**Which biaxial strain in the (0001) plane brings the in-plane stress of WTeSe (P6_3mc) to a set value**

The task is to find the biaxial strain in the (0001) plane at which the in-plane stress of WTeSe (P6_3mc) reaches -3.070 GPa, within 0.300 GPa. We answer it with PBE+D3(BJ) calculations in GPAW. Here the available settings are -1.5, -0.75, +0.75 and +1.5 %, and results exist for no others.

The search opens with a run at +0.75 %, which gives 1.425 GPa. As the value we have is too high, we use the fact that more stretching needs more tensile stress to decide where to go next. This points to -0.75 %, for which the calculation gives -1.514 GPa. Taking the last two runs as points on a straight line puts the target at roughly -1.54 %. Running at -1.5 %, as near to that as the settings allow, gives -3.124 GPa. The result agrees with -3.070 GPa to within the tolerance, and no further runs are needed.